Finding the shear strain between [001] and [110] that gives BaSrTi2O6 (Fm-3m) the wanted minimum direct gap

To find out at which shear strain between [001] and [110] the minimum direct gap of BaSrTi2O6 (Fm-3m) equals 1.704 eV within 0.006 eV, a series of PBE runs was made in VASP. Runs exist for 0, +1.12, +2.25 and +3.38 % and for no other settings.

Starting at 0 %, we get 1.749 eV.

An extreme setting was tried first. The value there is too high. Only one direction is left open. Setting +1.12 % is run next. It yields 1.722 eV.

The last two points, joined by a straight line, hit the target at about +1.9 %. At +2.25 %, the nearest setting on offer, the result is 1.692 eV.

Neither +1.12 % nor +2.25 % gives a result within the tolerance, although the target of 1.704 eV lies between them and no setting sits in between. The best available is +2.25 %, which gives 1.692 eV. Drawing a straight line between the two results, the target would be reached at roughly +1.8 %.